Task: tune the biaxial strain in its plane until ZrHfTeSe3 (single layer) has an ionisation energy of 5.105 eV, within 0.010 eV. All runs are r2SCAN in VASP. Before these calculations, all structures had been relaxed with PBEsol. The available settings are limited to -0.5, 0, +0.5 and +1 %, and the answer must be sought among these.

The first run, at +1 %, gives 5.204 eV. Since the first run already used an extreme setting and its value was too high, the search can only move one way. +0.5 % is next and gives 5.141 eV.

A straight line through the last two runs hits the target at about +0.21 %. The nearest available setting is 0 %, which gives 5.078 eV. Between 0 % and +0.5 %, which sit next to each other among the available settings, the result passes through 5.105 eV, but neither run lands within the tolerance. We keep 0 % as the closest, at 5.078 eV. Drawing a straight line between the two gives about +0.21 % for the target.